### Finding the pressure at which WMoSe2S2 (P3m1) reaches a target lattice parameter c

The question is at which pressure the lattice parameter c of WMoSe2S2 (P3m1) reaches 25.2680 Å, within 0.0400 Å. This can be answered with calculations using PET-MAD-S 1.6+D3(BJ) in UPET. The set of settings is fixed at 0, 0.5, 1, 1.5 and 2 GPa, and runs outside that set are not possible.

A first run at 2 GPa comes out at 24.7614 Å. The value so far is too low. Since pressure usually shortens the lattice parameters, the next setting to try is 1.5 GPa, which gives 24.9539 Å.

Fitting a straight line to the last two runs gives roughly 0.68 GPa. Taking the nearest available setting, 0.5 GPa, the result is 25.2864 Å. That counts as a match for the target, and the search is finished after three runs.